I look among 11 crystals of space group P6_3mc for one with a volume per atom of 31.08 Å³, to within 0.80 Å³. Each candidate is calculated in turn with PBE+D3(BJ) in VASP. The candidates with their known mean atomic mass:

| candidate | mean atomic mass (u) |
|---|---|
| PbS | 120 |
| GaGeTe | 90 |
| ZnS | 49 |
| AlP | 29 |
| SnS2 | 61 |
| SiO2 | 20 |
| AgI | 117 |
| SiC | 20 |
| SnSe2 | 92 |
| MgS | 28 |
| SnTe2 | 125 |

Earlier results for crystals of space group P6_3mc show that those with a higher mean atomic mass mostly have a larger volume per atom. I use this to choose the next candidate.

1. For MgS, the first candidate, the volume per atom is 22.21 Å³.
2. That is below the target. I move to a higher mean atomic mass and take GaGeTe (90 u), which gives 27.54 Å³.
3. Below target, so I go to PbS, with a higher mean atomic mass of 120 u, and get 26.54 Å³.
4. PbS does not follow the guide: its result is further off. So mean atomic mass is not the only thing that matters, and I continue. Since the value is too low, I pick SnTe2, whose mean atomic mass is higher at 125 u. Result: 30.44 Å³.

This is the crystal sought. Search finished after four runs.